At which share of S replaced by Se does the volume per atom of CaS (rock salt) reach 22.348 Å³, within 0.100 Å³? We answer this with PBEsol calculations in VASP 6.6.1. Only the settings 0, 25, 50, 75 and 100 % are available for runs.

At 25 %, the first result is 23.166 Å³.

We are too high, and a single run says nothing about the direction. So we also run at 0 %, which gives 22.410 Å³. That is close enough to 22.348 Å³, so we stop.